Setting the lattice parameter c of Pb2CBr2O3 (P4/mbm) through control of pressure

Calculations with r2SCAN in VASP 6.6.1 serve to establish the pressure at which Pb2CBr2O3 (P4/mbm) attains a lattice parameter c of 8.7925 Å, within 0.0200 Å. The available runs are restricted to the settings 0, 2.5, 5 and 7.5 GPa.

Starting at 0 GPa, the calculation returns 9.1479 Å. As the current value is too high and pressure usually shortens the lattice parameters, the search moves to 2.5 GPa. The result there is 8.9999 Å. A linear estimate from the last two runs places the target near 6.0 GPa. The closest setting available, 5 GPa, yields 8.8905 Å. The last two results, joined by a straight line, reach the target at roughly 7.2 GPa. At 7.5 GPa, the nearest available setting, the result is 8.8023 Å. This lies within the tolerance, and the search is complete after four runs.